We looked for the biaxial strain in the (0001) plane at which the volume per atom of Hf4Al3 (P6/mmm) comes to 20.0 Å³, allowing a tolerance of 0.1 Å³. Each run used PBEsol in VASP. Calculations are available only at the following settings: 0, +1.5, +3 and +4.5 %.

The search begins at +1.5 %, which gives 19.1 Å³. The value so far is too low. Since stretching a crystal usually gives it more volume, the next setting to try is +4.5 %, which gives 19.9 Å³. The search is finished: the result lies within the tolerance, reached in two runs.